Sought: a crystal, out of 9 crystals of four elements, whose mean nearest-neighbour distance is within 0.020 Å of 2.219 Å. Method: PET-OMAD-S+D3(BJ). Program: UPET 0.3.1. One candidate per run. Known mean atomic mass of the candidates:

| candidate | mean atomic mass (u) |
|---|---|
| Mg3Zn2HgO6 (C2) | 42 |
| GaB3P2N2 (Pmm2) | 24 |
| W2Mo2TeS7 (P3m1) | 76 |
| ScGaIn2N4 (R-3m) | 50 |
| Sr2ZrHfO6 (Fm-3m) | 54 |
| Zn6TeSe3S2 (P3m1) | 68 |
| Al2Cu2SeS3 (C2) | 45 |
| Y3Sc2InN6 (P-3m1) | 46 |
| Ga4In2AsP5 (Cm) | 62 |

Trend for crystals of four elements from earlier results: higher mean atomic mass, mostly larger mean nearest-neighbour distance. The search follows this trend.

The search begins with Zn6TeSe3S2, for which the calculated mean nearest-neighbour distance is 2.374 Å. Above target, so the next choice is Ga4In2AsP5, with a lower mean atomic mass of 62 u. It yields 2.376 Å. Contrary to the rule, Ga4In2AsP5 lies further from the target than the previous candidate, so the mean atomic mass does not determine the result alone. Since the result exceeds the target, the search turns to Sr2ZrHfO6, whose mean atomic mass is lower, at 54 u. Its result is 2.209 Å. This crystal satisfies the tolerance for the target value 2.219 Å, which ends the search after three runs.